This section determines the strain along [001] under uniaxial stress at which Sn5O6 (P2_1/c) attains a band gap of 3.063 eV, with a tolerance of 0.004 eV. All runs use PBE0 in VASP 6.6.1. The crystal structures had been relaxed beforehand with a different method, rev-vdW-DF2. The settings open to calculation are 0, +1.2, +2.4 and +3.6 %.

Starting at 0 %, we obtain 3.146 eV.

With the first run at the edge of the range and its value too high, one side of the range is closed. The next run is at +1.2 %. Its value is 3.115 eV.

The last two runs define a straight line. It meets the target at roughly +3.2 %, so the next run is at +3.6 %. The value is 3.063 eV.

This value is close enough to the target of 3.063 eV. No further run is needed.